This search goes through 10 crystals that contain germanium to find one with a minimum direct gap of 0.832 eV, within 0.030 eV. Candidates are calculated one by one with LDA, using FLEUR MaX-R8.1. Before these calculations, the structures had been relaxed with rev-vdW-DF2, which is a different method. The mean atomic mass is known for all candidates and is given below.

| candidate | mean atomic mass (u) |
|---|---|
| GeSnSb2Te5 (R3m) | 119.21 |
| Ge3TeSeS (P3m1) | 76.09 |
| Ge2SnTeSe2 (P3m1) | 91.59 |
| GeSnSe2 (Pmc2_1) | 87.32 |
| GeBiSb3S7 (P3m1) | 72.61 |
| Ge2NCl (Pmn2_1) | 48.68 |
| GeC (P6_3/mmc) | 42.32 |
| GeSnBi4Se8 (C2/m) | 118.50 |
| YInGe2Te5 (P3m1) | 109.67 |
| Ge2IN (Pmn2_1) | 71.54 |

The choice is guided by earlier results for crystals that contain germanium. In these, the crystals with a higher mean atomic mass mostly have a smaller minimum direct gap.

1. Starting with Ge2NCl, we obtain 0.967 eV.
2. The value exceeds the target, so a crystal with a higher mean atomic mass comes next. For Ge2IN, with 71.54 u, the result is 0.956 eV.
3. Too high. Following the rule of thumb, we pick GeSnSe2, with a higher mean atomic mass of 87.32 u. The result is 0.814 eV.

The value is within the tolerance. This crystal is therefore the one sought, and the search ends after three runs.